This search goes through 10 crystals that contain chromium to find a net spin moment per atom of 0.633 μB within 0.060 μB. The calculations use PBE in GPAW, one candidate at a time.

We list the mean nearest-neighbour distance of the candidates in the table below. The values are taken from earlier calculations.

```
candidate   structure  mean nearest-neighbour distance (Å)
MnCrTe2        P4/mmm                                 2.86
MnCrSe2         P-3m1                                 2.63
TiCrCN           Pmmm                                 2.09
TiCr3N4         Pm-3m                                 2.09
CrAgS2            R3m                                 2.41
Zr2CrCN2        P-3m1                                 2.22
ZnCr2Se4       spinel                                 2.50
MnCrTl2Cl6     P4/mmm                                 2.69
CrCuAsBr          R3m                                 2.42
ScCrO3            R32                                 2.03
```

Among crystals that contain chromium, a larger mean nearest-neighbour distance mostly goes with a larger net spin moment per atom. This is known from earlier results. We use it to choose the next candidate.

The first calculation, for MnCrSe2, gives 1.876 μB. Since the value is too high, TiCr3N4 is taken next for its smaller mean nearest-neighbour distance of 2.09 Å. The result is 0.987 μB. This result is too high, so the next candidate should have a smaller mean nearest-neighbour distance. It is ScCrO3, with a mean nearest-neighbour distance of 2.03 Å, and gives 0.600 μB. This value is within the tolerance. The search ends with this crystal, after three runs.